We look for the pressure at which PdTe2 (CdI2 type) has a lattice parameter c of 5.173 Å. A deviation of up to 0.010 Å is accepted. Each run is a MACE-MPA-0 calculation with MACE. The list of possible settings is fixed: 0, 1.5, 3 and 6 GPa. Runs at other settings are not possible.

The first run, at 0 GPa, gives 5.258 Å. The search stands at a value that is too high. It is known that pressure usually shortens the lattice parameters. Following that, the next setting is 3 GPa. It gives 5.109 Å. A straight line through the last two runs reaches the target at about 1.7 GPa. The nearest available setting is 1.5 GPa, which gives 5.168 Å. That is within the tolerance of the target. The search ends here.